Calculations with SIESTA 5.4.2 at the vdW-DF-cx level are employed to determine the pressure at which the volume per atom of CoSi2 (fluorite) equals 11.70 Å³ within 0.05 Å³. It should be kept in mind that the available settings are limited to 0, 5, 10, 15 and 20 GPa.

A calculation at 0 GPa provides the starting value of 12.81 Å³. The result so far was too high, and since pressure lowers the volume per atom, the next run used 5 GPa, which gave 12.49 Å³. Linear estimation from the two most recent results places the target near 17.3 GPa. The closest setting on offer is 15 GPa, where the result is 11.94 Å³. On a linear estimate the target lies at about 19.4 GPa, and at 20 GPa, the nearest setting available, one obtains 11.72 Å³. This lies within the tolerance, and the search ended there.

Taken together, these calculations are summarized below in the order in which they were made.

| pressure (GPa) | volume per atom (Å³) |
|---|---|
| 0 | 12.81 |
| 5 | 12.49 |
| 15 | 11.94 |
| 20 | 11.72 |